## Finding a wanted density among crystals that contain lutetium

The search covers 12 crystals that contain lutetium for a density of 11.44 g/cm³, within 0.20 g/cm³. Each candidate is run separately with PET-MAD-S 1.6 in UPET 0.3.1. Already known for all candidates is the mean atomic mass:

```
candidate   structure  mean atomic mass (u)
LuAuPF            R3m                 105.5
Lu6InAu          Pm-3                 170.2
Lu3AlC          Pm-3m                 112.8
LuYSi2O7           C2                  39.3
LuYF6           Fm-3m                  47.2
Lu2GaInSe6      P-3m1                 100.8
LuYAl2O6          R32                  41.4
LuIn2Ge        P4/mmm                 119.3
LuB6            Pm-3m                  34.3
LuGaIn2O6          R3                  57.0
LuNbO4           C2/m                  55.3
Lu3ScAg4        Im-3m                 125.2
```

For crystals that contain lutetium, earlier results suggest that the density is mostly higher where the mean atomic mass is higher, so the choice follows the mean atomic mass. First candidate: LuB6, with a density of 5.96 g/cm³. The result is too low. Next comes LuIn2Ge, whose mean atomic mass is higher (119.3 u). It gives 9.05 g/cm³. To go up, the next choice is Lu6InAu, whose mean atomic mass of 170.2 u is higher. It gives 11.42 g/cm³. The result meets the target of 11.44 g/cm³, which ends the search with this crystal.